# Which pressure gives Si5GeC6 (P3m1) the wanted volume per atom

The aim is to find the pressure at which Si5GeC6 (P3m1) has a volume per atom of 10.57 Å³, to within 0.01 Å³. Calculations use PBE in VASP 6.6.1. The setting can take the values 0, 2, 4 and 6 GPa, and runs at intermediate settings are not possible.

The first run, at 6 GPa, gives 10.48 Å³. So far the result is too low. It is known that pressure lowers the volume per atom. This points to 4 GPa as the next setting, which yields 10.57 Å³. With this, the target is met and the search is complete.